The task is to find the biaxial strain in the (001) plane that gives SrS (rock salt) a longitudinal speed of sound of 5.039 km/s, to within 0.020 km/s. The runs use PBEsol in Quantum ESPRESSO. Calculations are available only at the following settings: 0, +1.2, +2.4 and +3.6 %.

The search begins at 0 %, with a result of 5.160 km/s. Starting at an extreme setting gave a value above the target. The remaining candidates therefore all lie on one side, and +2.4 % is tried next. The result is 4.911 km/s.

A straight line through the last two runs reaches the target at about +1.2 %. The nearest available setting is +1.2 %, which gives 5.038 km/s. With this value inside the tolerance, no further runs are needed.

The runs described above are gathered here, with the earliest first.

| strain (%) | longitudinal speed of sound (km/s) |
|---|---|
| 0 | 5.160 |
| 2.4 | 4.911 |
| 1.2 | 5.038 |